Selecting crystals of space group C2/m that contain selenium by their volume per atom

The aim was to find which of 11 crystals of space group C2/m that contain selenium has a volume per atom of 21.6 Å³, within 0.2 Å³. Candidates were calculated one after another using PBEsol in VASP.

Each candidate is listed below with its known mean atomic mass.

| candidate | mean atomic mass (u) |
|---|---|
| Cs3Cu8Se6 | 81 |
| Hg3SnTe2Se2 | 142 |
| CdPb3Se4 | 131 |
| BiSbSe3 | 114 |
| Sn3Te2Se | 115 |
| Bi3Se4Br | 128 |
| In2BiSbSe4 | 110 |
| Ge3Te2Se | 92 |
| Cd2TeSe | 108 |
| Pb3Te2Se | 159 |
| Sn4Te2SeS | 105 |

The search is guided by a trend seen in earlier results for crystals of space group C2/m that contain selenium. In these, a higher mean atomic mass is mostly accompanied by a larger volume per atom.

For the first candidate, BiSbSe3, the volume per atom came out as 26.9 Å³.

The last result exceeded the target. We therefore moved to a lower mean atomic mass and calculated Cs3Cu8Se6 (81 u), obtaining 21.6 Å³.

It is therefore the crystal that was looked for. The search required two runs.